### Dependence of the volume per atom of GaAlSb2 (Cm) on the biaxial strain in the (001) plane

Calculations with AM05, performed in SIESTA, are used to find the biaxial strain in the (001) plane at which GaAlSb2 (Cm) has a volume per atom of 22.87 Å³, allowing a deviation of 0.06 Å³. Calculations are available only at the settings -2, -1, 0, +1 and +2 %.

The initial run is made at +2 % and gives 23.35 Å³. At this stage the value was too high. It is known that stretching a crystal usually gives it more volume. The search therefore turned to 0 %, and the result was 23.04 Å³. The last two results, joined by a straight line, point to about -1.1 %. Since the nearest available setting is -1 %, the next run is made there. It gives 22.75 Å³. Between the neighbouring settings -1 % and 0 %, the result passes the target of 22.87 Å³, but neither setting gives a value within the tolerance. The closest result, 22.75 Å³, belongs to -1 %. A linear estimate between the two puts the target at about -0.6 %.